The aim is to find the pressure at which the band gap of Mg2SiSnN4 (C2) comes to 2.752 eV, within 0.030 eV, using LDA calculations in SIESTA. All calculations start from structures relaxed with r2SCAN. Calculations can be carried out only at the following settings: 0, 4, 8, 12 and 16 GPa.

A first run at 0 GPa yields 2.359 eV. With the first run at the end of the available range and its result too low, all remaining candidates lie on one side. 4 GPa is tried next and gives 2.501 eV. Next, a linear estimate through the last two runs gives about 11.1 GPa, so the run is made at 12 GPa, the nearest available. It gives 2.755 eV. Here the result falls within the tolerance, which concludes the search.